Which of 11 crystals that contain aluminium reaches an effective hole mass of 0.930 mₑ, within 0.060 mₑ? We answer by computing candidates in turn with r2SCAN+rVV10 in the unnamed plane-wave code.

Known values of the band gap, from earlier calculations, are listed for each candidate in the table.

| candidate | band gap (eV) |
|---|---|
| Al2Ga3InN6 (P31m) | 2.57 |
| Al2Bi2Te3S3 (Pm) | 0.66 |
| AlB2N3 (R32) | 2.61 |
| Al3As2P (P3m1) | 1.68 |
| SrHfAl2O6 (P4/mmm) | 2.60 |
| AlB2N3 (Fmm2) | 3.38 |
| Al3GaInP5 (R3m) | 1.39 |
| AlInBN3 (P3m1) | 1.41 |
| YAlBN3 (P3m1) | 1.92 |
| Al4Si4Te3S (Pm) | 1.15 |
| MgHfAl2O6 (P4/mmm) | 2.88 |

Among crystals that contain aluminium, those with a larger band gap mostly have a larger effective hole mass, according to earlier results. The search uses this trend.

Our first candidate, Al2Bi2Te3S3, yields 0.466 mₑ. Since the value is below the target, we try AlInBN3, with a larger band gap of 1.41 eV. This gives 0.580 mₑ. This falls short of the target. The next candidate has a larger band gap. We choose YAlBN3, with 1.92 eV, which yields 0.920 mₑ. It matches 0.930 mₑ within the tolerance. The search ends after three runs.